Looking through crystals of three elements for the right effective electron mass

Among 13 crystals of three elements, I looked for one with an effective electron mass of 0.250 mₑ, within 0.030 mₑ, calculating one at a time with PBEsol in CP2K 2026.2.

For each candidate, the minimum direct gap is known from previous calculations:

| candidate | structure | minimum direct gap (eV) |
|---|---|---|
| Zn3HgS4 | P3m1 | 0.733 |
| HfPbO3 | Amm2 | 2.598 |
| Hf3SnO8 | C222 | 3.818 |
| TaNbN2 | Imm2 | 0.642 |
| Ca2Nb2O7 | Cmc2_1 | 3.109 |
| Ca2Ta2O7 | Fd-3m | 2.342 |
| LaTeF | P4/nmm | 0.390 |
| Zr3HfO8 | I-42m | 4.116 |
| AlIn3P4 | P-43m | 1.089 |
| ScInN2 | C2/m | 1.156 |
| CsNbO3 | P4mm | 2.531 |
| SiC5N8 | I-4 | 3.192 |
| AlInO3 | I4/mcm | 0.721 |

To choose, I relied on what earlier results show for crystals of three elements: where the minimum direct gap is larger, the effective electron mass is mostly larger too.

First up was AlIn3P4, with a result of 0.094 mₑ. Since the result was too low, I moved to a crystal with a larger minimum direct gap, ScInN2 (1.156 eV), and got 0.166 mₑ. To bring the value up, I chose Ca2Ta2O7, with a larger minimum direct gap of 2.342 eV, and it gave 0.708 mₑ. The search has come to an end without a match. Going by the results so far and the rule that guided the search, the crystal we want should have a minimum direct gap between 1.156 eV and 2.342 eV, but none of the untried candidates falls in that range. The closest I got was ScInN2, at 0.166 mₑ.